Target: an ionisation energy of 6.1 eV, within 0.1 eV. The candidates are 8 films that contain selenium. Their ionisation energy is calculated one by one with TASK in VASP. The crystal structures were relaxed beforehand with HSE06. Each candidate already has a calculated band gap. The values are as follows.

```
candidate         crystal structure    film  band gap (eV)
MgSn2Pb2Se5(100)               Imm2   8.3 Å            1.9
MgSnPbSe3(11-20)               P3m1   8.3 Å            2.5
Mg2CdSe3(010)                    Cc  19.0 Å            3.7
CuBSe2(110)                   I-42d   9.3 Å            1.6
SrAlGaSe4(100)               P4/nbm   3.8 Å            3.7
Cd4HgTe4Se(100)                Imm2   9.1 Å            2.1
AlCdAsSe(11-20)                 R3m   8.2 Å            2.9
ZnAlAsSe(11-20)                 R3m   4.0 Å            3.7
```

Among films that contain selenium, a larger band gap mostly goes with a higher ionisation energy. Earlier results show this. The choice of candidate follows from it. The opening candidate is MgSn2Pb2Se5(100), with a result of 4.4 eV. That is too low. The next candidate has a larger band gap. It is SrAlGaSe4(100), with a band gap of 3.7 eV. It gives 6.1 eV. That is the crystal looked for. No further candidates are needed.